Screening of crystals of three elements for band gap

Which of 8 crystals of three elements has a band gap of 1.023 eV, to within 0.080 eV? To answer this, the band gap is calculated for individual candidates in turn, using r2SCAN+D3(BJ) in VASP 6.6.1. All crystal structures had been relaxed with HSE06 before the present calculations were made. Known values of the mean atomic mass for the candidates are as follows.

<table>
<tr><th>candidate</th><th>structure</th><th>mean atomic mass (u)</th></tr>
<tr><td>CdCN2</td><td>R-3m</td><td>38.1</td></tr>
<tr><td>SrSnO3</td><td>I4/mcm</td><td>50.9</td></tr>
<tr><td>AlSiP3</td><td>Pnma</td><td>29.6</td></tr>
<tr><td>HgCN2</td><td>R-3m</td><td>60.2</td></tr>
<tr><td>AlInP2</td><td>I-42d</td><td>50.9</td></tr>
<tr><td>Ga4SbP3</td><td>P6_3mc</td><td>61.7</td></tr>
<tr><td>CuInS2</td><td>I-42d</td><td>60.6</td></tr>
<tr><td>Ga2SbP</td><td>Pmc2_1</td><td>73.0</td></tr>
</table>

Previous results for crystals of three elements suggest that a higher mean atomic mass is mostly accompanied by a smaller band gap. The next candidate is chosen on this basis.

A first calculation, for SrSnO3, gives 2.593 eV. The result lies above the target, so Ga4SbP3 is taken next because of its higher mean atomic mass of 61.7 u. It gives 0.865 eV. A straight line through the last two results puts the target at a mean atomic mass of about 60.7 u. Of the remaining candidates, CuInS2 comes nearest (60.6 u), and it gives 0.429 eV. Against the expected tendency, CuInS2 gives a result further from the target. The mean atomic mass evidently does not determine the outcome on its own, and the search proceeds. To raise the result, the next crystal has a lower mean atomic mass: HgCN2, at 60.2 u. Its calculation gives 1.007 eV. This crystal matches the target of 1.023 eV within the tolerance. The search ends after four runs.